# A screen of films with (010) faces by density of states near the Fermi level

This page records a search among 9 films with (010) faces for a density of states near the Fermi level of 0.60 states/eV per atom (tolerance 0.03 states/eV per atom). Each candidate was calculated individually with r2SCAN as implemented in the unnamed plane-wave code.

The following table lists the mean nearest-neighbour distance of each candidate, taken from earlier calculations.

```
candidate        crystal structure                     film  mean nearest-neighbour distance (Å)
Ti2Si2GeC(010)                   –    9 Å, C at the surface                                 2.03
WMo(010)                      Imma                    4.4 Å                                 2.58
TiCoMo(010)                   Ima2                    8.8 Å                                 2.44
WMoSi3Ge(010)                 Amm2                    6.9 Å                                 2.54
Ti5Nb(010)                      Cm                    7.1 Å                                 2.73
LiCo2CuSi4(010)                  –  11 Å, Li at the surface                                 2.31
Co2NiPtSi4(010)                  –  12 Å, Ni at the surface                                 2.26
W2C(010)                      Pbcn                    6.0 Å                                 2.08
Pd2SiGe(010)                Pmc2_1                   12.3 Å                                 2.44
```

Within films with (010) faces, the mean nearest-neighbour distance and the density of states near the Fermi level have mostly risen together in earlier results, those with a larger mean nearest-neighbour distance having a higher density of states near the Fermi level. The next candidate is chosen accordingly. For Ti2Si2GeC(010), the first candidate, the calculated density of states near the Fermi level is 0.49 states/eV per atom. As the result falls short of the target, the search moves to a larger mean nearest-neighbour distance. The next candidate, W2C(010) (2.08 Å), yields 0.62 states/eV per atom. This is the crystal that was looked for, and the search concludes after two runs.